## Searching crystals of space group I4/mmm for a target bulk modulus

This record asks which of 11 crystals of space group I4/mmm has a bulk modulus of 81.32 GPa, to within 6.00 GPa. The bulk modulus is calculated for one candidate at a time with PBEsol in CP2K 2026.2. The candidates and their volumes per atom, as obtained in earlier calculations, are as follows:

```
candidate    volume per atom (Å³)
NbGe2                       16.45
Al2Ru                       13.79
TiAl3                       15.73
Hf2Nb2PC2N                  12.80
Li3Cl2F                     14.20
Ba2HfSe2S2                  28.49
K5Sr2Bi3                    43.88
Cs2Cd2Br5Cl                 32.96
SnPb4Te5                    34.15
SnPb4Se5                    28.82
Sr4Sb2O                     30.48
```

The choice was guided by earlier results for crystals of space group I4/mmm: where the volume per atom is larger, the bulk modulus is mostly lower. Li3Cl2F is calculated first and gives 32.60 GPa. The value is below the target, so Hf2Nb2PC2N is chosen for its smaller volume per atom of 12.80 Å³. Its result is 240.47 GPa. As the result exceeds the target, the next candidate has a larger volume per atom. Al2Ru (13.79 Å³) yields 173.41 GPa. The search ended without a match. On the results gathered and the rule that guided the search, the wanted crystal should have a volume per atom between 13.79 Å³ and 14.20 Å³, but none of the untried candidates falls in that range. The closest result was that of Li3Cl2F, at 32.60 GPa.